Calculations with r2SCAN+D3(BJ) in the unnamed plane-wave code were used to find the share of Hf replaced by Zr at which HfS2 (CdI2 type) attains a band gap of 1.176 eV, within 0.001 eV. Only the values 0, 25, 50, 75 and 100 % can be sampled in the calculations.

At 50 %, the first calculation yielded 1.213 eV. The result exceeds the target. Since one run cannot indicate the direction, a further run was made at 0 %, which yielded 1.348 eV. According to a straight line through the two latest results, the target lies at about 64 %. At 75 %, the nearest possible setting, 1.175 eV was obtained. The target of 1.176 eV was thus met within the tolerance, and no further runs were made.